Target: a transverse strain of 0.446 % for Cs2MnS2 (Ibam), within 0.040 %. Calculations with PBEsol in VASP search over strain along [001] under uniaxial stress. Runs can be made at -1.5, -0.75, +0.75 and +1.5 % and at no other settings.

The first run, at -0.75 %, gives 0.206 %. The value so far is too low. Since a crystal that is stretched in one direction usually shrinks across it, the next run uses -1.5 %, which gives 0.419 %. That meets the target of 0.446 % within tolerance. The search stops here, after two runs.